Worked example: which strain along [001] under uniaxial stress yields the wanted mean nearest-neighbour distance for W3MoTe4Se4 (Pmm2)

The task is to find the strain along [001] under uniaxial stress that brings the mean nearest-neighbour distance of W3MoTe4Se4 (Pmm2) to 2.583 Å, within 0.001 Å. Each run is a calculation with PET-OMat-S+D3(BJ) in UPET. The calculations are limited to the settings -3, -2, -1 and 0 %.

We begin at 0 %. The result is 2.596 Å.

Physics helps here: stretching a crystal usually moves its atoms apart. The current value is too high. So we move to -1 %. Its result is 2.593 Å.

We keep going in the same direction, to -3 %. The value there is 2.583 Å.

At -3 % we obtain 2.583 Å. This lies within the tolerance, so the answer is -3 %. The search used three runs.